We screened 13 films that contain calcium for a minimum direct gap of 1.3 eV, within 0.2 eV, by calculating one candidate at a time with PBEsol in the unnamed code.

Values of the mean nearest-neighbour distance from earlier calculations were available for all candidates and are given below.

| candidate | crystal structure | film | mean nearest-neighbour distance (Å) |
|---|---|---|---|
| Ca2VN3(001) | C2/c | 17.2 Å | 1.9722 |
| Ca2NCl(11-20) | R-3m | 7.2 Å | 2.3865 |
| CaC2(001) | I4/mmm | 6.3 Å | 1.6682 |
| Ca2BrCl3(11-20) | P-6m2 | 11.8 Å | 2.6396 |
| CaCuP(11-20) | P6_3/mmc | 8.0 Å | 2.4311 |
| Ca4As2O(100) | I4/mmm | 9.0 Å | 2.5485 |
| CaWO4(101) | I4_1/a | 14.2 Å | 1.8818 |
| Ca2SF2(11-20) | P-3m1 | 9.7 Å | 2.3673 |
| SrCaSbI(110) | P4/mmm | 16.5 Å | 3.1639 |
| CaCu2O3(100) | Pmmn | 8.1 Å | 1.9022 |
| Ca4Bi2O(100) | I4/mmm | 9.4 Å | 2.6692 |
| SrCaCu2P2(11-20) | P-3m1 | 6.0 Å | 2.4650 |
| SrCaZn4P4(010) | C2/m | 8.0 Å | 2.4724 |

Previous results on films that contain calcium showed the mean nearest-neighbour distance and the minimum direct gap mostly moving in opposite directions, those with a larger mean nearest-neighbour distance having a smaller minimum direct gap. This guided the search.

First, 0.8 eV was obtained for CaCuP(11-20). To raise the result, we selected Ca2NCl(11-20), whose mean nearest-neighbour distance of 2.3865 Å was smaller, and obtained 1.3 eV. This crystal was accordingly the one sought, and no further candidates were examined after two runs.